Tuning the maximum zone-centre vibration frequency of CdTe (zinc blende) by share of Te replaced by Se

Goal: find the share of Te replaced by Se at which CdTe (zinc blende) has a maximum zone-centre vibration frequency of 154.17 cm⁻¹, within 2.00 cm⁻¹. We use PBE calculations in GPAW. Values are available at 0, 25, 50, 75 and 100 %. Other settings have no entries.

The search begins at 75 %, with a result of 164.73 cm⁻¹. This is too high. One run does not show which way to go, so a second run is made at 50 %. It gives 160.32 cm⁻¹.

Drawing a straight line through the last two results puts the target near 15 %. The closest setting we can use is 25 %. The result is 152.97 cm⁻¹. This matches the target of 154.17 cm⁻¹ within the tolerance. The search stops after three runs.